Matching a required formation energy within crystals of space group P31m

Candidates are taken from 10 crystals of space group P31m and calculated one by one with SIESTA at the PBEsol+D3 level, until one has a formation energy within 0.0200 eV/atom of -1.4265 eV/atom. The volume per atom of each candidate is known from earlier calculations:

```
candidate,volume per atom (Å³)
Al5InP6,21.205
Al5InAs6,23.735
Al2Ga3InN6,11.613
Cd6Se5S,26.974
AlGa3In2N6,12.468
Al5InN6,11.144
Al5InSb6,29.974
Cd5HgSeS5,24.849
Cd6SeS5,24.725
ZnCd5SeS5,23.829
```

The choice of the next candidate follows a trend seen in earlier results for crystals of space group P31m: a larger volume per atom mostly comes with a higher formation energy.

Candidate 1: Al2Ga3InN6, result -0.9993 eV/atom.

The result exceeds the target. The next choice, Al5InN6, has a smaller volume per atom of 11.144 Å³ and gives -1.4299 eV/atom.

This is the crystal being searched for, and the search ends.